At what pressure does the band gap of Sc3In2N5 (Immm) reach 0.818 eV, within 0.004 eV? Calculations with LDA in VASP answer the question. Runs were possible at a fixed set of values, namely 0, 5, 10 and 20 GPa.

The search begins at 5 GPa, which gives 0.882 eV. Too high, then. One point alone does not reveal the direction, so the next run is at 10 GPa. It returns 0.862 eV. Drawing a straight line through the last two results points to about 21.0 GPa. The closest setting we can use is 20 GPa. It gives 0.816 eV. This meets the target closely enough, and the search ends.